On the biaxial strain in the (0001) plane required for a prescribed volume per atom of ScInGe2Te5 (P3m1)

At which biaxial strain in the (0001) plane does the volume per atom of ScInGe2Te5 (P3m1) come to 30.117 Å³, within 0.030 Å³? This is determined from rVV10 calculations carried out in the unnamed plane-wave code. The available runs are restricted to -0.5, 0, +0.5 and +1 %, and no intermediate settings can be computed.

The search begins at +0.5 %, where the value is 30.483 Å³. The current value is too high. It is known that stretching a crystal usually gives it more volume. The search therefore moves to -0.5 %, which yields 30.136 Å³. The result is within the tolerance, so the search is complete after two runs.